The aim is to find, among 10 crystals with the fluorite structure, one whose transverse speed of sound equals 2.25 km/s within 0.08 km/s. Candidates are calculated one at a time with PBEsol, using GPAW 26.7.0.

Earlier calculations give the mean nearest-neighbour distance for every candidate, as listed in the following table.

```
candidate,mean nearest-neighbour distance (Å)
BiO2,2.3551
NiSi2,2.3397
SbO2,2.2677
CoSi2,2.3067
VH2,1.8084
SrCl2,2.9887
CeO2,2.3403
NbH2,1.9531
SrBr2,3.1672
SrI2,3.4257
```

Earlier results for crystals with the fluorite structure show that those with a larger mean nearest-neighbour distance mostly have a lower transverse speed of sound. This guides the choice of candidates.

For VH2, the first candidate, the transverse speed of sound comes out as 4.44 km/s. The value is too high. We therefore turn to SrCl2, whose mean nearest-neighbour distance is larger at 2.9887 Å, and obtain 2.18 km/s. This crystal meets the target, and no further candidates are examined.